The task is to find which of 13 crystals that contain nitrogen has a band gap of 1.35 eV, within 0.20 eV. The band gap is calculated one candidate at a time with LDA in GPAW. Before these calculations, the structures were relaxed with rVV10, which is a different method from the one used for the values here. The table below gives the mean atomic mass of each candidate, which was known in advance.

| candidate | mean atomic mass (u) |
|---|---|
| GaB2PN2 (Cm) | 25.06 |
| Ga3Sb2As3N4 (P3m1) | 61.12 |
| AlN (zinc blende) | 20.49 |
| AlN (P-6m2) | 20.49 |
| GaB3Sb2N2 (Pmm2) | 46.71 |
| Ga2PN (P-6m2) | 46.11 |
| Al2B2AsN3 (Pmm2) | 24.07 |
| BN (P-6m2) | 12.41 |
| H4CN2O (P2_12_12) | 7.51 |
| GaN (P6_3/mmc) | 41.87 |
| Fe2As2Br3N3 (P1) | 54.33 |
| Fe2P2Br3N3 (Cm) | 45.54 |
| AlN (WC type) | 20.49 |

Among crystals that contain nitrogen, a higher mean atomic mass has mostly gone with a smaller band gap in earlier results. I used that to guide the choice.

For the first run I took Ga2PN, and the result is 0.00 eV. The result is below the target. I therefore moved to a crystal with a lower mean atomic mass, namely GaB2PN2 (25.06 u), which gives 1.28 eV. This is close enough to the target of 1.35 eV, so the search ends here, after two runs.